Among 10 crystals that contain oxygen, one with a band gap of 6.02 eV, within 0.20 eV, is sought. Calculations use HSE06 in VASP 6.6.1, for one candidate at a time. The crystal structures had been relaxed with PBEsol before these calculations. Each candidate is listed below with its known mean atomic mass.

```
candidate          mean atomic mass (u)
TiGe3O8 (P3m1)                     32.8
KTaO3 (Cmmm)                       53.6
Li4GeO4 (Cmcm)                     18.3
LuNbSi2O8 (I-4m2)                  37.7
SnSb2O6 (R3)                       50.9
AgBiO2 (P4mm)                      87.2
AlGa2InO6 (P-3m1)                  37.7
TiTlSeO (Pmm2)                     86.8
Sc2GaInO6 (R-3)                    37.0
ZrHfO4 (P2_1)                      55.6
```

Earlier work on crystals that contain oxygen shows a trend. A higher mean atomic mass mostly comes with a smaller band gap. The next candidate is chosen with this in mind. For ZrHfO4, the first candidate, the band gap is 5.75 eV. The result is too low. We turn to a lower mean atomic mass and choose KTaO3 (53.6 u). It yields 3.59 eV. The result for KTaO3 moved away from the target. This goes against the rule of thumb. So the mean atomic mass is not all that counts. The search goes on. Since the result is too low, TiGe3O8 comes next. Its mean atomic mass of 32.8 u is lower. The calculation gives 5.13 eV. The last two results define a straight line. It meets the target at a mean atomic mass of about 20.8 u. Li4GeO4, at 18.3 u, is nearest among those left. It yields 6.13 eV. This is the crystal that was sought.